Maximum zone-centre phonon frequency without LO shift as a selection criterion within crystals that contain gallium

We searched 13 crystals that contain gallium for one with a maximum zone-centre phonon frequency without LO shift of 463.1 cm⁻¹, to within 20.0 cm⁻¹. Candidates were calculated one after the other with PBEsol in the unnamed code.

The following table lists the bulk modulus of each candidate, taken from earlier calculations.

| candidate | bulk modulus (GPa) |
|---|---|
| GaBP2 (Ima2) | 113.5 |
| AlGaO3 (R3c) | 229.5 |
| Lu2AlGaO6 (R3) | 187.0 |
| BaGa3Pt (I4mm) | 72.2 |
| LaYGa2O6 (P4/mmm) | 197.5 |
| MnGaInTe4 (I-4) | 29.5 |
| AlGaInSb3 (P3m1) | 48.6 |
| GaInN2 (Cm) | 157.1 |
| AlGaIn2Se6 (R3) | 70.2 |
| Li2GaInS4 (I-4) | 42.9 |
| GaCuHg2S4 (I-4) | 72.0 |
| Al3Ga2AsP4 (R3m) | 82.7 |
| Mg2VGaP4 (I-4) | 68.0 |

For crystals that contain gallium, earlier results indicate that the maximum zone-centre phonon frequency without LO shift is mostly higher where the bulk modulus is higher. The choice of candidates follows this trend. For the first candidate, BaGa3Pt, the calculation yields a maximum zone-centre phonon frequency without LO shift of 185.4 cm⁻¹. This is below the target, so we turned to GaInN2, whose bulk modulus of 157.1 GPa is higher. Its result is 666.0 cm⁻¹. Fitting a straight line to the last two results gives a bulk modulus of about 121.3 GPa for the target. The next candidate is GaBP2 (113.5 GPa), the nearest one remaining, which gives 717.6 cm⁻¹. With GaBP2, the result went the wrong way, which means the bulk modulus is not all that counts. We nevertheless continue the search. Since the result is too high, we moved to a lower bulk modulus and calculated Al3Ga2AsP4 (82.7 GPa), obtaining 462.6 cm⁻¹. This crystal satisfies the target of 463.1 cm⁻¹, which ends the search.